# Finding the biaxial strain in the (0001) plane that gives Si3N4 (P31c) a chosen mean nearest-neighbour distance

At what biaxial strain in the (0001) plane does the mean nearest-neighbour distance of Si3N4 (P31c) come to 1.753 Å, within 0.001 Å? To answer this, we carried out PBEsol calculations with VASP. Only the settings 0, +1, +2 and +3 % are accessible in these calculations.

A first run at 0 % gives 1.732 Å. Our value is too low. We know that stretching a crystal usually moves its atoms apart, so the next setting to try is +2 %, and it yields 1.745 Å. Fitting a straight line to the last two points gives an estimate of about +3.2 %. The next run is at the nearest available setting, +3 %, and gives 1.753 Å. With this, the target of 1.753 Å is met within the tolerance, and the search is finished after three runs.